Band gap among crystals of space group P31m

Goal: find, among 8 crystals of space group P31m, a crystal whose band gap is within 0.05 eV of 0.47 eV. The band gap of each candidate is calculated separately with RPBE in SIESTA. Before the property calculations, each structure was relaxed with PBEsol.

Known values of mean atomic mass for all candidates:

```
candidate,mean atomic mass (u)
AlGa5As6,69
Al5InN6,28
Ga5SbAs6,77
Na6S5O,26
Ga5InN6,46
AlIn5N6,57
Ga5InAs6,76
AlGa3In2As6,76
```

Among crystals of space group P31m, a higher mean atomic mass has mostly gone with a smaller band gap in earlier results, and the search uses this as a guide.

The search begins with Na6S5O, which gives 0.99 eV. Since the value is above the target, the next candidate has a higher mean atomic mass: Al5InN6 at 28 u, giving 3.30 eV. For Al5InN6, the rule of thumb fails: the result moved away from the target. The mean atomic mass alone does not settle the matter, so the search goes on. Since the value is above the target, the next candidate has a higher mean atomic mass: Ga5InAs6 at 76 u, giving 0.47 eV. This value matches the target of 0.47 eV within the tolerance, so the search ends with this crystal.